## Target lattice parameter c of ZnCd2Sn3O6 (P4mm): scan over pressure

At which pressure does the lattice parameter c of ZnCd2Sn3O6 (P4mm) come to 11.3146 Å, within 0.0800 Å? Runs with rev-vdW-DF2 in VASP 6.6.1 were made to find out. The set of settings was fixed in advance at 0, 2, 4 and 6 GPa, so runs could be made at these values only.

At 0 GPa, the first run gave 12.8382 Å. The next setting, 2 GPa, was chosen on the side indicated by the fact that pressure usually shortens the lattice parameters, as the value so far was too high. It gave 12.1439 Å.

A linear estimate from the last two runs put the target at about 4.4 GPa. The run was made at 4 GPa, the nearest available, and gave 11.6808 Å. From the last two runs, a linear estimate pointed to about 5.6 GPa. At 6 GPa, the nearest setting available, the result was 11.3309 Å. With this the target was reached within the tolerance. The search took four runs in total.